This section determines the biaxial strain in the (0001) plane that brings the strain normal to the plane of Hf3N2 (R-3m) to −0.6 %, to within 0.1 %, using r2SCAN as implemented in VASP. Calculations are available only at the settings -2, -1, +1 and +2 %.

The initial run is made at +2 % and gives −1.2 %. It is established that a crystal that is stretched in a plane usually gets thinner across it. Since the value so far is too low, the search moved to −1 %, where the calculation gave 0.6 %. From the last two runs, a linear estimate puts the target at roughly +1.0 %. At +1 %, the nearest setting available, the result is −0.6 %. This is close enough to the target of −0.6 %, and the search stops.